To find the pressure at which Zr2Ti3N5 (C2/m) attains a volume per atom of 10.307 Å³, within 0.008 Å³, we performed a series of PBEsol calculations with Quantum ESPRESSO 7.5. Since runs are possible only at 0, 1.5, 3 and 4.5 GPa, the answer is restricted to these values.

The search started from 4.5 GPa, which gives a value of 10.202 Å³. It is known that pressure lowers the volume per atom. As the current result was too low, this pointed to 3 GPa as the next setting, and the run there gave 10.255 Å³. The straight line defined by the last two results crosses the target at approximately 1.5 GPa, so the next run was made at 1.5 GPa, the nearest available setting. It yields 10.310 Å³. This value lies within the tolerance, so the search was complete after three runs.